# Which of the crystals that contain germanium meets a target minimum direct gap?

Using CP2K 2026.2 at the PBE level, we calculate the minimum direct gap of 13 crystals that contain germanium one at a time until a value of 2.80 eV, within 0.10 eV, is found.

Earlier calculations provide the formation energy for every candidate, as summarised in the following table.

```
candidate,structure,formation energy (eV/atom)
AlInSiGeO7,P1,-2.1593
Si3Ge5,Cm,0.0342
Ge4Sn2TeSeS4,Amm2,-0.2458
GePb2O6,C222,-0.7180
Zr2GeSnO8,I-42m,-2.4053
TaInGe2O6,P4/mmm,-1.4584
LiNbGeO5,Pnma,-2.1759
Si3Ge3SnC,Cm,0.1937
Si7Ge,R3m,0.0138
ZnGeO2,Cmmm,-0.9743
Hf3Ge3N8,C2,-0.7530
Li2Al2SiGe3O12,P1,-2.1862
Sr6SiGeO2,Imm2,-1.3386
```

Earlier results for crystals that contain germanium indicate that those with a higher formation energy mostly have a smaller minimum direct gap, and this trend guides the choice of candidates. The first candidate, Si3Ge5, gives a minimum direct gap of 0.20 eV. As this falls short of the target, a crystal with a lower formation energy is chosen next: AlInSiGeO7, with −2.1593 eV/atom, which gives 2.84 eV. This crystal therefore meets the criterion of 2.80 eV, and the search concludes after two runs.